### Screening crystals that contain magnesium by effective hole mass

Among 8 crystals that contain magnesium, we seek one whose effective hole mass is 0.495 mₑ, to within 0.020 mₑ. Runs in VASP with r2SCAN give the effective hole mass candidate by candidate.

Earlier calculations supply the band gaps listed here for all candidates.

\begin{tabular}{lr}
\hline
candidate & band gap (eV) \\
\hline
MgGa2Se4 (I-42m) & 1.67 \\
Mg3CdSeS3 (Amm2) & 2.54 \\
Mg5ZnO6 (Cmmm) & 3.58 \\
CaMg2Se3 (P-3m1) & 2.88 \\
Mg4TeS3 (Pm) & 2.65 \\
Mg2ZnCd2Hg3Te8 (Cm) & 0.86 \\
MgZn5TeSe3S2 (Pm) & 1.37 \\
MgGa2O4 (Imma) & 3.43 \\
\hline
\end{tabular}

The choice follows a trend seen in earlier results for crystals that contain magnesium. Those with a larger band gap mostly have a larger effective hole mass.

The candidate Mg2ZnCd2Hg3Te8 goes first and gives 0.195 mₑ.

The result stays under the target. The next candidate, MgGa2Se4, has a larger band gap (1.67 eV) and gives 0.697 mₑ.

From a straight line through the last two points, the target falls at a band gap of about 1.34 eV. We take MgZn5TeSe3S2 (1.37 eV), the nearest one left, and get 0.376 mₑ.

The search ends without a match. The results so far and the search rule place the wanted crystal at a band gap between 1.37 eV and 1.67 eV, but no untried candidate falls in that range. The closest result is that of MgZn5TeSe3S2, at 0.376 mₑ.